We look for the biaxial strain in the (0001) plane that brings the density of NaRhO2 (R-3m) to 5.835 g/cm³ (tolerance 0.010 g/cm³), using PBE in VASP. Runs are possible only at 0, +1, +2 and +3 %.

Starting at +3 %, the calculation returns 5.676 g/cm³. Because stretching a crystal usually lowers its density, a value that is too low calls for a step toward +2 %. That run yields 5.742 g/cm³. A straight line through the last two results puts the target at roughly +0.6 %. At +1 %, the nearest setting available, the value is 5.809 g/cm³. The step moves toward the target but stops short, so we go further, to 0 %, and obtain 5.876 g/cm³. No setting reaches 5.835 g/cm³ within the tolerance. 0 % and +1 % are neighbours, and their results bracket the target, but neither lies within the tolerance. The closest is +1 %, with 5.809 g/cm³. A straight line between the two results reaches 5.835 g/cm³ at about +0.6 %.